# Selecting from crystals of three elements by volume per atom

Which of 12 crystals of three elements has a volume per atom of 22.630 Å³, within 0.500 Å³? We calculate the volume per atom candidate by candidate with AM05 in VASP 6.6.1.

We start from the mean atomic mass, which is known for all candidates:

```
candidate	mean atomic mass (u)
TiCo2Mo (Cmmm)	65.42
CdIrSi3 (I4mm)	77.78
LiPN2 (I-42d)	16.48
AlBiO3 (R3c)	56.79
In7Au4Pd (P-43m)	141.50
LuYO3 (P3m1)	62.37
LiAlO2 (I-42d)	16.48
Hf3TiB4 (Cmmm)	78.32
NbAlCu2 (P4/mmm)	61.75
GaInP2 (R-3m)	61.62
TlPbI3 (Cmcm)	158.46
SiGe5P8 (Pm)	45.64
```

The choice follows a trend seen in earlier results for crystals of three elements. Those with a higher mean atomic mass mostly also have a larger volume per atom. The search opens with NbAlCu2. Its volume per atom is 13.687 Å³. Too low. Next comes Hf3TiB4, with a higher mean atomic mass of 78.32 u. We obtain 13.111 Å³. The rule of thumb fails for Hf3TiB4, so more than the mean atomic mass matters here. We go on with the search. Since the result is too low, we go to a higher mean atomic mass: In7Au4Pd, at 141.50 u, gives 22.447 Å³. The value meets the target of 22.630 Å³ within the tolerance, so this crystal is the one we want.